## Selection by density among crystals that contain tin

This entry records a search among 12 crystals that contain tin for one with a density of 9.035 g/cm³, to within 0.200 g/cm³. Candidates are calculated one after another using r2SCAN in GPAW.

The candidates and their known values of the mean atomic mass are listed below.

| candidate | mean atomic mass (u) |
|---|---|
| Si2SnO6 (C2) | 30 |
| Si2Sn (P-3m1) | 58 |
| NiCu2Sn (P-6m2) | 76 |
| Si11Sn5 (Pm) | 56 |
| SnO2 (I-42d) | 50 |
| Sr2RuSnO6 (C2/m) | 49 |
| Cu3AuSn4 (P-3m1) | 108 |
| Si2Ge3SnC6 (Cm) | 39 |
| NbGeSnC (P3m1) | 74 |
| NiAu2Sn (Heusler) | 143 |
| SiSn2C (P-4m2) | 69 |
| Si2GeSnC2 (Imm2) | 45 |

Previous results for crystals that contain tin point to a common tendency, namely that a higher mean atomic mass mostly accompanies a higher density. This informs the choice. Starting with SiSn2C, the result was 5.423 g/cm³. Too low. Following the rule of thumb, NiCu2Sn was chosen next for its higher mean atomic mass of 76 u, and it gave 8.047 g/cm³. As the value is too low, the search moved to a higher mean atomic mass, choosing Cu3AuSn4 (108 u). The calculation gave 9.100 g/cm³. This identifies the crystal in question, and no further candidates were examined.